A value of the biaxial strain in the (001) plane is sought for which CeSb (rock salt) has a density of 6.96 g/cm³, within 0.03 g/cm³. The density is calculated with PBEsol using VASP. Runs are limited to the following settings: -2, -1, 0, +1 and +2 %.

Starting at −2 %, the calculation yields 7.39 g/cm³. The current value being too high, the next setting is taken on the side indicated by the fact that stretching a crystal usually lowers its density. At −1 %, 7.25 g/cm³ is found. A linear estimate from the last two results places the target near +1.1 %. The closest setting available is +1 %, which yields 6.97 g/cm³. The run at +1 % gives 6.97 g/cm³, which satisfies the target. In all, three runs were required.